Choosing the biaxial strain in the (100) plane that gives HfO2 (P4_2/nmc) a target minimum direct gap

Problem: at which biaxial strain in the (100) plane does the minimum direct gap of HfO2 (P4_2/nmc) reach 6.47 eV, within 0.02 eV? We answer this with HSE06@PBE calculations in GPAW. Before these calculations, all structures were relaxed with a different method, PBEsol. Calculations are available only at the following settings: -3.6, -2.4, -1.2 and 0 %.

Starting at 0 %, the calculation yields 6.59 eV. Our first choice was an extreme setting, and it produced a value that is too high. Only one side of the range is left to search. Running −1.2 % gives 6.55 eV.

Fitting a straight line to the last two results puts the target at roughly −3.6 %. Running at −3.6 %, the nearest setting, gives 6.25 eV. From a linear estimate based on the last two results, the target lies near −1.8 %. At −2.4 %, the closest setting, the result is 6.46 eV. Since this result is within the tolerance of the target, no further run is needed.